We searched for the share of In replaced by Al at which the lattice parameter c of In6As5P (Pm) equals 10.3737 Å to within 0.0400 Å. All runs used PBEsol as implemented in VASP. No setting other than 0, 16.7, 66.7, 83.3 and 100 % is accessible to the calculations.

The initial run at 83.3 % resulted in 9.9031 Å. The value was too low, but one run cannot show the direction. We therefore ran a second calculation at 66.7 % and obtained 9.9922 Å. The last step went the right way but not far enough, so the next run was at 0 %, further on. It gave 10.4901 Å. The last two runs define a straight line that meets the target at roughly 16 %. The nearest setting we could use was 16.7 %, and it gave 10.3715 Å. This meets the tolerance. In total, the search required four runs.